In this example we search among 11 crystals that contain titanium. The goal is a density of states near the Fermi level of 0.820 states/eV per atom, within 0.020 states/eV per atom. We run PBEsol calculations in VASP 6.6.1, one candidate after another. Before we start, let us look at what is known. Earlier calculations provide the volume per atom of each candidate. The table lists them.

```
candidate           volume per atom (Å³)
TiRu5W4 (P4/mmm)                  14.480
TiTaW2 (F-43m)                    16.055
BaTi2Sb2S (P4/mmm)                23.763
TiNb3N4 (R-3m)                    10.201
TiRe7 (P2/m)                      14.652
Ti2PbC (P6_3/mmc)                 15.219
Ti2RuC (P6_3/mmc)                 12.302
TiTa3Ru2 (P4/mmm)                 15.854
Ti2Ni2Si3Ge (Pm)                  13.580
Ti3Al4 (I4/mmm)                   15.983
Ti6Si2B (P-62m)                   14.280
```

Earlier work on crystals that contain titanium gives us a hint. If the volume per atom is larger, the density of states near the Fermi level is mostly higher as well. We follow this hint when choosing.

Let us begin with TiRe7. Its density of states near the Fermi level is 0.872 states/eV per atom. The result is above what we want. We turn to Ti2Ni2Si3Ge, which has a smaller volume per atom of 13.580 Å³. Its calculation gives 0.574 states/eV per atom. By a straight line through the last two points, the target lies near 14.465 Å³ in volume per atom. TiRu5W4 (14.480 Å³) is nearest and gives 0.830 states/eV per atom. This crystal fits. The search is over.